Adjusting biaxial strain in the (001) plane to set the in-plane stress of Fe (bcc)

This search determines the biaxial strain in the (001) plane that brings the in-plane stress of Fe (bcc) to −3.325 GPa, within 0.600 GPa. Calculations use EAM and are performed in LAMMPS. Runs are available only at the following settings: -3, -1.5, +1.5 and +3 %.

At −3 %, the calculated value is −5.809 GPa. The current result is too low. It is known that more stretching needs more tensile stress. Accordingly, +1.5 % is chosen next. Result: 3.239 GPa. From a linear estimate the target lies at about −1.8 %. At −1.5 %, the nearest available setting, the value is −3.040 GPa. This value lies within the tolerance around the target of −3.325 GPa, so the search stops here.